# Selecting from crystals of three elements by minimum optical phonon frequency

We look for a crystal with a minimum optical phonon frequency of 52.0 cm⁻¹ within 3.0 cm⁻¹ among 12 crystals of three elements. Each candidate gets its own PET-OMat-S calculation in UPET 0.3.1. We start from the bulk modulus of the candidates, which earlier calculations provide and the following table shows.

| candidate | structure | bulk modulus (GPa) |
|---|---|---|
| La3InN | Pm-3m | 64.03 |
| NbPt2Si3 | Pmc2_1 | 164.06 |
| Hf4CN | Cmmm | 178.55 |
| CdSnAs2 | I-42d | 42.32 |
| ZrPdGe2 | Pmc2_1 | 112.57 |
| MoSiGe | P2_1/m | 164.35 |
| Ba3Pb2O7 | I4/mmm | 90.36 |
| Ti2NiSn | Ama2 | 114.80 |
| Ta7NbC8 | C2/m | 314.59 |
| Hf3VB4 | Pm | 197.94 |
| Ni4Pd3Si | Pm | 178.01 |
| V2Se8I | I422 | 12.90 |

We let earlier results guide the choice: for crystals of three elements, the minimum optical phonon frequency is mostly higher where the bulk modulus is higher. The search begins with Ba3Pb2O7 and obtains 44.0 cm⁻¹. That is too low, so we take a crystal with a higher bulk modulus: ZrPdGe2, with 112.57 GPa. It gives 50.2 cm⁻¹. This meets the target 52.0 cm⁻¹, so this crystal is the one we look for. The search ends after two runs.